Selection from crystals that contain phosphorus on the basis of mean nearest-neighbour distance

Which of 13 crystals that contain phosphorus has a mean nearest-neighbour distance of 2.50 Å, within 0.02 Å, was determined by calculating the mean nearest-neighbour distance of the candidates one by one with PET-OMat-S in UPET. For each candidate, the mean atomic mass is already known and is given in the table below.

```
candidate      structure  mean atomic mass (u)
Al3Ga2In3P8           Cm                 50.79
Ga4As2PN              Cm                 59.21
In3BP4                Pm                 59.90
Al3GaP2N2             Pm                 30.08
TaNb3P4               C2                 72.95
GaIn3P4              R3m                 67.26
KMnP2S7               C2                 34.58
AlIn3As2P2            Cm                 72.90
ScNiP               Pnma                 44.87
SrCdP              P-6m2                 77.00
Ni2AsPS2            P2_1                 47.90
Al4SbAs2P             Pm                 51.31
Ga4In4Sb5AsP2       Fmm2                 92.74
```

Candidates were selected with the help of earlier results for crystals that contain phosphorus, which show that a higher mean atomic mass mostly coincides with a larger mean nearest-neighbour distance.

The search was started with Ni2AsPS2, giving 2.26 Å. The value being below the target, the next candidate was GaIn3P4, which has a higher mean atomic mass (67.26 u). It gave 2.50 Å. Since this result lies within the tolerance, the search was concluded with this crystal.